# Ba2ZrTiO6 (P4/mmm): volume per atom against pressure

Search over pressure for Ba2ZrTiO6 (P4/mmm). Goal: volume per atom = 13.535 Å³ within 0.020 Å³. Runs: PBEsol, Quantum ESPRESSO 7.5. Runs are available only at 0, 1.5, 3, 4.5 and 6 GPa.

The first calculation, at 3 GPa, gives 13.432 Å³. Value so far is too low. Since pressure lowers the volume per atom, the next setting is 1.5 GPa, which gives 13.545 Å³. That meets the tolerance. No further runs needed.